Finding the biaxial strain in the (0001) plane that gives Ti2MnSnO6 (R3) a desired mean nearest-neighbour distance

To find out which biaxial strain in the (0001) plane gives Ti2MnSnO6 (R3) a mean nearest-neighbour distance of 1.954 Å, within 0.001 Å, we carry out a series of PBEsol calculations in GPAW 26.7.0. Calculations are available only at the following settings: -1, 0, +1 and +2 %.

We begin at 0 % and obtain 1.962 Å. With the result too high, we can rely on a simple physical fact: stretching a crystal usually moves its atoms apart. The setting that this suggests next is -1 %, and it gives 1.954 Å. That is close enough to the target of 1.954 Å, and the search stops.